At which share of In replaced by Ga does the Debye temperature of In4SbP3 (P-43m) come to 255.6 K, within 4.0 K? Calculations with MACE-MPA-0 in MACE 0.3.16 are used to answer this. Calculations are available only at the following settings: 0, 25, 50 and 75 %.

The first setting tried is 50 %, and the value there is 278.4 K.

This is too high, and one run does not show which way to move, so a second run is made at 0 %. It gives 238.1 K.

Drawing a straight line through the last two results gives about 22 % for the target. The run is made at 25 %, the nearest available setting, and yields 257.9 K.

That is close enough to 255.6 K, and no further runs are made. In total three runs were needed.